Determination of the strain along [1-100] under uniaxial stress at which CaMg2Bi2 (P-3m1) attains a specified minimum direct gap

At what strain along [1-100] under uniaxial stress does the minimum direct gap of CaMg2Bi2 (P-3m1) reach 1.025 eV, within 0.006 eV? Calculations with G0W0@PBEsol in VASP 6.6.1 are used to answer this. The calculations start from structures relaxed beforehand with PBEsol. Results can be obtained at -1, -0.5, 0, +0.5 and +1 % and at no other setting.

A first run at −0.5 % gives 1.056 eV. This is too high, and a single run cannot show which way to move, so a second run is made at 0 %. It gives 1.029 eV. The result meets the target within the tolerance, and the search stops here, after two runs.